This search asks which biaxial strain in the (100) plane gives WMoSe2S2 (Cm) an effective hole mass of 0.72 mₑ, to within 0.01 mₑ. Each step is a PBE+D3(BJ) calculation in VASP. We can compute the crystal only at -1.5, -0.75, 0, +0.75 and +1.5 %.

The first run, at 0 %, gives 0.77 mₑ. We are above the target but cannot yet tell which way to move, so the next run uses +1.5 % and returns 0.69 mₑ. A straight line through the last two runs reaches the target at about +0.94 %. The nearest available setting is +0.75 %, and it gives 0.72 mₑ. The value falls inside the tolerance around the target, which ends the search after three runs.